## Tuning the density of states near the Fermi level of MgCu2O3 (Pmmn) through the thickness of a film with (010) faces

The task is to find the thickness of a film with (010) faces at which MgCu2O3 (Pmmn) has a density of states near the Fermi level of 0.43 states/eV per atom. A deviation of 0.01 states/eV per atom is allowed. Each run uses LDA+U in VASP. The crystal structures were relaxed beforehand with PBEsol. Only a fixed set of settings is available. These are 4.7, 9.3, 14 and 18.7 Å.

The first setting tried is 4.7 Å. It yields 0.94 states/eV per atom. The first run was made at an extreme setting. Its result was too high. That leaves only the settings on one side. The next choice is 14 Å, which gives 0.47 states/eV per atom.

The step went in the right direction. It was not large enough. At 18.7 Å we get 0.44 states/eV per atom. This result matches 0.43 states/eV per atom within the tolerance. So the search is complete.